# Finding the thickness of a hydrogen-capped film with (0001) faces that gives Si (P6_3/mmc) a chosen band gap

The aim is to find the thickness of a hydrogen-capped film with (0001) faces at which Si (P6_3/mmc) has a band gap of 0.67 eV, within 0.03 eV. The runs were made with PBE in GPAW 26.7.0. Runs are possible at 6.4, 9.5, 12.7 and 15.9 Å, and not at any setting in between.

Starting at 9.5 Å, the calculation gives 0.90 eV. This is too high. With only one run, the direction is not yet known, so a second run is made at 15.9 Å. It gives 0.67 eV. The target, 0.67 eV, is reached within the tolerance, so the search ends.